This section locates the strain along [010] under uniaxial stress at which the calculated transverse strain of NaLaTi2O6 (P4/mmm) equals -0.35 %, within 0.05 %. All runs use SevenNet-0 in SevenNet 0.13.0. Calculations are available only at -2.4, -1.2, +1.2 and +2.4 %.

At -1.2 %, the initial calculation yields 0.31 %. +1.2 % is chosen next because the value is too high and a crystal that is stretched in one direction usually shrinks across it. This run gives -0.12 %.

The last two results, joined by a straight line, meet the target at roughly +2.5 %. At +2.4 %, the nearest setting, the calculation yields -0.34 %. No further adjustment is required, as this result meets the tolerance.